Among 12 films that contain phosphorus, we look for one whose minimum direct gap is 1.692 eV, give or take 0.050 eV, using PBE in VASP to calculate one candidate after another. The table shows the mean nearest-neighbour distance for every candidate, taken from earlier calculations.

| candidate | crystal structure | film | mean nearest-neighbour distance (Å) |
|---|---|---|---|
| B3AsP2(110) | – | 10 Å, As at the surface | 1.9436 |
| GaIn4As3P2(100) | Imm2 | 6.4 Å | 2.5731 |
| Al3Sb2P(100) | I-4m2 | 8.5 Å | 2.5233 |
| Mg3P2(111) | Pn-3m | 13.9 Å | 2.5594 |
| Al3GaAs3P(010) | Cm | 4.0 Å | 2.3714 |
| AlIn2AsP2(100) | Imm2 | 4.2 Å | 2.4121 |
| Al2GaP3(11-20) | P3m1 | 3.9 Å | 2.3015 |
| In5As4P(100) | I-4m2 | 6.5 Å | 2.6413 |
| Mg3PN(100) | Pnma | 5.9 Å | 2.1309 |
| AlInSbP(11-20) | P3m1 | 6.5 Å | 2.4827 |
| Al2GaAs2P(100) | I-4m2 | 4.0 Å | 2.3699 |
| Al2GaIn2P5(010) | Cm | 8.0 Å | 2.3960 |

A pattern from earlier results for films that contain phosphorus helps here: those whose mean nearest-neighbour distance is larger mostly have a minimum direct gap that is smaller.

The first candidate is Mg3PN(100), with a minimum direct gap of 1.373 eV.

That is too low, so the next candidate should have a smaller mean nearest-neighbour distance: B3AsP2(110), at 1.9436 Å. It gives 1.682 eV.

This is the crystal the search was looking for, found after two runs.